## The product of resistivity and mean free path of ReO3 (ReO3 type) as a function of pressure, with a search for a target value

I look for the pressure at which the product of resistivity and mean free path of ReO3 (ReO3 type) comes to 13.159 ×10⁻¹⁶ Ω m², within 0.020 ×10⁻¹⁶ Ω m², using PBEsol in VASP 6.6.1. The available settings are 0, 5, 10 and 15 GPa, and I have no runs between them.

Starting at 10 GPa, I get 12.859 ×10⁻¹⁶ Ω m².

The value is too low. With only one run the direction is unknown, so I try 5 GPa next, which gives 13.007 ×10⁻¹⁶ Ω m².

A linear estimate from the last two runs puts the target near -0.1 GPa, so I run at 0 GPa, the closest available setting. It gives 13.169 ×10⁻¹⁶ Ω m².

This is within the tolerance, so I stopped after three runs.